Finding the share of Zn replaced by Ca at which Hf4Zn3SnO12 (Im-3) reaches a target lattice parameter a

The lattice parameter a of Hf4Zn3SnO12 (Im-3) is to be brought to 7.949 Å, within 0.010 Å, by choosing the share of Zn replaced by Ca. The calculations use SevenNet with SevenNet-l3i5. Calculations can be done at 0, 33.3, 66.7 and 100 % and at no other setting.

The first value, obtained at 100 %, is 8.106 Å. A value that is too high at the outermost setting leaves a single direction open. The search therefore continues with 66.7 % and obtains 8.021 Å. The last two runs, joined by a straight line, point to about 38 %. At 33.3 %, the nearest setting available, the result is 7.947 Å. The result lies close enough to 7.949 Å, so the search stops after three runs.